The question here is which share of In replaced by Al brings the lattice parameter a of GaIn3P4 (Pm) to 6.4637 Å within 0.0200 Å, and we address it with r2SCAN in the unnamed code. Runs were possible at 0, 33.3, 66.7 and 100 % and at no other settings, which limits the question to these points.

The first run, at 33.3 %, gives 6.5963 Å. Since the value is too high and one point gives no direction, we try 100 % next, which yields 6.3508 Å. A straight line through the last two runs reaches the target at about 69 %. The nearest available setting is 66.7 %, which gives 6.4758 Å. This meets the target of 6.4637 Å within the tolerance, and the search stops.